Which of the crystals of space group R3m has the wanted maximum zone-centre phonon frequency without LO shift

This entry searches 10 crystals of space group R3m for a maximum zone-centre phonon frequency without LO shift of 137.19 cm⁻¹, within 6.00 cm⁻¹. Each candidate is calculated in turn with PET-OMat-S in UPET. The table lists the mean nearest-neighbour distance of each candidate, taken from earlier calculations.

| candidate | mean nearest-neighbour distance (Å) |
|---|---|
| AlGa6As4P3 | 2.426 |
| Au2IBr | 2.697 |
| Ga4In3P7 | 2.429 |
| Fe3Ni3Pt | 2.495 |
| Nb3Co7W3 | 2.516 |
| MgCu3HgS5 | 2.312 |
| Hf2CoCuGe2 | 2.499 |
| AlSbP2 | 2.443 |
| MgHg3SeS3 | 2.564 |
| InCuSe2 | 2.505 |

The choice is guided by earlier results for crystals of space group R3m. In these, a larger mean nearest-neighbour distance mostly comes with a lower maximum zone-centre phonon frequency without LO shift. The first candidate is MgCu3HgS5. Its maximum zone-centre phonon frequency without LO shift comes out at 365.35 cm⁻¹. This is too high. A crystal with a larger mean nearest-neighbour distance is next: MgHg3SeS3, with 2.564 Å. It gives 330.37 cm⁻¹. The result is above the target. The next candidate should have a larger mean nearest-neighbour distance. Au2IBr, at 2.697 Å, gives 139.69 cm⁻¹. The search ends with this crystal, after three runs. Its result is within the tolerance.